### Selecting one of the crystals that contain gallium by its band gap

The aim is to find, among 13 crystals that contain gallium, one whose band gap is 0.507 eV within 0.060 eV. Candidates are done one at a time, with PBE+D3 in GPAW. The geometries come from an earlier relaxation with PBEsol. Known beforehand is the mean atomic mass of every candidate:

| candidate | mean atomic mass (u) |
|---|---|
| Ga3In2Sb5 (Imm2) | 105 |
| Ga2In2As3P (Cm) | 78 |
| Ga4SbAs2P (P1) | 73 |
| GaAs3N4 (P3m1) | 44 |
| Al2Ga2In4Sb3As5 (Amm2) | 87 |
| AlGa2P3 (Cc) | 43 |
| GaInO3 (R-3) | 47 |
| GaInAsP (I2_12_12_1) | 73 |
| Lu2GaInSe6 (P-6m2) | 101 |
| Al4GaInP6 (Cm) | 40 |
| AlGaInP3 (P3m1) | 51 |
| GaInBP3 (P3m1) | 48 |
| AlGaIn2As4 (Pmm2) | 78 |

Among crystals that contain gallium, those with a higher mean atomic mass mostly have a smaller band gap. Earlier results show this. The search uses it.

First comes Ga3In2Sb5, with a band gap of 0.000 eV. This is below the target. A candidate with a lower mean atomic mass is needed, and Al2Ga2In4Sb3As5 (87 u) is chosen. It gives 0.000 eV. The result is below the target, so a crystal with a lower mean atomic mass comes next. This is GaInAsP, with 73 u. Its result is 0.493 eV. This crystal is the one sought. No further candidates need checking.